Which of 12 films with (110) faces that contain nitrogen has a surface energy of 2.99 J/m², within 0.08 J/m²? The surface energy is calculated for one candidate at a time, with PBEsol in Quantum ESPRESSO.

Values of the mean nearest-neighbour distance from earlier calculations are available for all candidates and are listed below.

```
candidate      crystal structure    film  mean nearest-neighbour distance (Å)
ZrNbCN(110)               P4/mmm   4.5 Å                                 2.14
WMoN(110)                   Imma   5.9 Å                                 2.00
Sc4AlN5(110)                I4/m   9.8 Å                                 2.09
HfTiN2(110)               P4/mmm   4.4 Å                                 2.10
Hf5C2N3(110)              I4/mmm   9.1 Å                                 2.18
Ca2AuN(110)                 Cmcm   6.8 Å                                 2.38
ZrTi2CN2(110)               I4mm   8.7 Å                                 2.06
TiN(110)               rock salt  10.4 Å                                 2.04
YSc2N3(110)               I4/mmm   4.6 Å                                 2.15
Ti2CN(110)                P4/mmm   4.2 Å                                 2.06
HfTiNbN3(110)               I4mm   6.6 Å                                 2.09
InN(110)             zinc blende  10.6 Å                                 2.11
```

The choice is guided by earlier results for films with (110) faces that contain nitrogen, which show that those with a larger mean nearest-neighbour distance mostly have a lower surface energy.

The first candidate is ZrTi2CN2(110), and its surface energy comes out as 1.50 J/m². This is too low, so a crystal with a smaller mean nearest-neighbour distance is chosen next: WMoN(110), with a mean nearest-neighbour distance of 2.00 Å. It gives 3.04 J/m². This crystal is therefore the one that was sought, and the search ends here.